In this exercise we ask at which biaxial strain in the (111) plane the density of HgSe (zinc blende) reaches 7.802 g/cm³, within 0.020 g/cm³. We answer it with PBEsol calculations in GPAW 26.7.0. Only the settings -2.4, -1.2, 0, +1.2 and +2.4 % are open to us, so we work with these.

As a starting point we take +1.2 %, which gives 7.895 g/cm³. With the result too high, we use a piece of physics: stretching a crystal usually lowers its density. That puts the next setting at +2.4 %, and the calculation gives 7.792 g/cm³. This is within the tolerance, so the search ends here.